Search over share of Ga replaced by Al for a target lattice parameter c of AgGaS2 (I-42d)

It is to be determined at which share of Ga replaced by Al the lattice parameter c of AgGaS2 (I-42d) is 10.389 Å, with a tolerance of 0.004 Å. r2SCAN calculations in VASP 6.6.1 are used for this. The choice of setting is confined to 0, 25, 50, 75 and 100 %, as runs cannot be performed anywhere else.

A first run was made at 100 %, giving 10.339 Å. As the value from the first run, made at the edge of the available settings, was too low, only settings on one side are left to be considered. The run with 75 % gives 10.349 Å. The direction of the last step was correct, but it did not go far enough. At 50 %, further on, 10.361 Å was obtained. The next run was made further along, at 25 %, because the last step had not gone far enough. It gave 10.379 Å. A linear estimate from the last two runs places the target near 11 %. The closest available setting is 0 %, where 10.401 Å was obtained. The target of 10.389 Å lies between the results for 0 % and 25 %, which are neighbouring settings, but neither result is within the tolerance. The closest result, 10.379 Å, is obtained with 25 %. A straight line between the two results reaches the target at about 14 %.